The question is which shear strain between [010] and [001] gives Sb6Te8Se (Cm) a mean nearest-neighbour distance of 2.972 Å, within 0.001 Å. Runs at several settings with PET-OMat-S+D3(BJ) in UPET 0.3.1 answer it. For reference, the available settings are 0, +1.2, +2.4 and +3.6 %, and no others.

The search starts at 0 %, with a result of 2.990 Å. A value above the target at the outermost setting leaves settings on one side only. The next, +1.2 %, yields 2.984 Å.

The last two points define a straight line that meets the target at about +3.6 %. At +3.6 %, the closest available setting, the value is 2.972 Å. This falls within the tolerance, so the search is complete.